The goal is a formation energy of -0.270 eV/atom, within 0.060 eV/atom. We test 12 crystals of space group P2/m one by one, using PBE+D3(BJ) in Quantum ESPRESSO.

For each candidate, the known mean atomic mass is given below.

```
candidate       mean atomic mass (u)
LiInBi8Te14                      149
GaAgH4O4                          25
SnPb3I8                          146
Bi2Sb2Te5Se                      138
MgPb3I8                          138
Sb4Te5Se                         120
CaCdI4                           110
NaGaH4O4                          16
Mg2Br3Cl                          54
LiInBi4Sb4Te14                   135
CaZnCl4                           41
MgZnCl4                           39
```

This trend holds for crystals of space group P2/m in earlier results: a higher mean atomic mass mostly means a higher formation energy. It guides the next choice.

The search begins with Bi2Sb2Te5Se, which gives -0.193 eV/atom.

Since the value is too high, we try LiInBi4Sb4Te14. Its mean atomic mass of 135 u is lower. The result is -0.237 eV/atom.

This crystal matches the target of -0.270 eV/atom. No further candidates are needed.